## Pressure as a route to a target lattice parameter a in ZnAg2SnS4 (I-4)

The pressure is varied until the lattice parameter a of ZnAg2SnS4 (I-4) comes to 5.65 Å, within 0.01 Å. The runs use LC-ωPBE in the unnamed code. The available settings are 0, 2, 4 and 8 GPa, and no others can be run.

At 0 GPa, the first value is 5.77 Å.

The current result is too high, and pressure usually shortens the lattice parameters. The search therefore continues with 2 GPa, which gives 5.73 Å.

The value moved toward the target without reaching it. The next run is further along, at 4 GPa, and gives 5.69 Å.

The change was in the right direction but too small. Continuing to 8 GPa gives 5.63 Å.

No available setting meets the target. The neighbouring settings 4 GPa and 8 GPa give results on either side of 5.65 Å, but both miss the tolerance. Closest is 8 GPa, at 5.63 Å. Linear interpolation puts the target at about 6.7 GPa.